This entry follows a search among 13 crystals of space group Amm2 that contain silicon for a density of 4.395 g/cm³, to within 0.300 g/cm³. Each candidate was calculated in turn with r2SCAN in VASP 6.6.1.

Below are the candidates with their mean atomic mass, a property known in advance.

\begin{tabular}{lr}
\hline
candidate & mean atomic mass (u) \\
\hline
HfTa3Si8 & 79 \\
HfTiSi4 & 56 \\
TiSi3C4 & 23 \\
Ti3VSi8 & 35 \\
Hf3Ti3Si4 & 79 \\
Si7Ge & 34 \\
ZrTi2VSi8 & 39 \\
NiPd3Pt2Si3 & 95 \\
ZrSi3C4 & 28 \\
PdWMoSi3 & 78 \\
HfSi3C4 & 39 \\
ZrHfTi2Si8 & 49 \\
Hf2Ru3MoSi3 & 93 \\
\hline
\end{tabular}

Earlier data on crystals of space group Amm2 that contain silicon point the way here. Those with a higher mean atomic mass mostly show a higher density. First in line is HfTiSi4. Its density is 6.161 g/cm³. Too high, so we looked for a lower mean atomic mass. The choice is ZrTi2VSi8, whose mean atomic mass is 39 u, and the result is 4.406 g/cm³. That matches the target of 4.395 g/cm³, and the search ends with this crystal.